Target: a mean nearest-neighbour distance of 2.5412 Å for WMoTe2S2 (P-6m2), within 0.0010 Å. Setting: pressure. Method: PBE+D3(BJ) in GPAW. For this, the options are 0, 2, 4 and 6 GPa, with nothing outside that list.

We start at 4 GPa, which gives 2.5481 Å.

The current value is too high. It is known that pressure usually brings the atoms closer together, so 6 GPa is the sensible next setting. It gives 2.5413 Å.

This is close enough to 2.5412 Å, and the search ends.